Biaxial strain in the plane normal to [001] as a control on the band gap of GeTe (R3m)

This exercise finds the biaxial strain in the plane normal to [001] giving GeTe (R3m) a band gap of 0.19 eV, within 0.03 eV. All runs are PBE calculations in the unnamed code. The calculations can be set up for the following settings and no others: -3.17, -0.71, 0 and +3.49 %.

Starting at −0.71 % gives 0.58 eV.

This is too high, and one run does not show which way to go. A second run at +3.49 % gives 0.69 eV.

The wrong direction was taken. On the other side, at −3.17 %, the result is 0.18 eV.

The deviation from the target of 0.19 eV is within the tolerance, so no further runs are needed.